At what pressure would the c-axis product of resistivity and mean free path of NbSiAs (P4/nmm) reach 42.63 ×10⁻¹⁶ Ω m², within 1.00 ×10⁻¹⁶ Ω m²? Calculations with PBEsol in the unnamed plane-wave code were used to find out. Only a fixed set of settings was available for the simulations: 0, 2, 4 and 6 GPa.

A first calculation at 0 GPa yielded 61.93 ×10⁻¹⁶ Ω m². The first run had used the setting at one end of the range, and its value came out too high. That left only settings on one side, so the next run used 4 GPa, which gave 48.58 ×10⁻¹⁶ Ω m². Fitting a straight line to the last two runs gave an estimate of about 5.8 GPa. The closest available setting was 6 GPa, and it yielded 42.28 ×10⁻¹⁶ Ω m². The value was within the tolerance of the target, which ended the search after three runs.

The following table gathers the runs described so far, from first to last.

```
pressure (GPa)	c-axis product of resistivity and mean free path (×10⁻¹⁶ Ω m²)
0	61.93
4	48.58
6	42.28
```